For GeAs2Te2S2 (Cm), we look for the pressure at which the mean nearest-neighbour distance comes to 2.453 Å, allowing 0.002 Å either way. We use PBEsol in VASP 6.6.1 for each calculation. We can only run the calculations at the following settings: 0, 2, 4 and 6 GPa. Values in between are not available.

Our first run is at 0 GPa. It gives 2.439 Å. Here is what we know so far: the first run used the end of the range, and its value is too low. The remaining settings all lie on one side of it. Trying 2 GPa next, we get 2.447 Å. With a straight line through the two latest results, we expect the target near 3.5 GPa. The nearest setting we have is 4 GPa, and there we get 2.452 Å. This result is within the tolerance, and we are done after three runs.

Below you will find all of the runs above, listed in the order in which they were done.

```
pressure (GPa)  mean nearest-neighbour distance (Å)
0                                             2.439
2                                             2.447
4                                             2.452
```